The question is which pressure brings the lattice parameter c of H4C9N2O (C2/m) to 3.557 Å, within 0.010 Å. Calculations with rVV10 in the unnamed plane-wave code answer it. The set of possible settings is limited to 0, 1, 2 and 4 GPa.

Run one is at 0 GPa. It gives 3.738 Å. So far the result is too high. Since pressure usually shortens the lattice parameters, the next setting is 2 GPa. It gave 3.558 Å. This matches the target within the tolerance. The search ends here.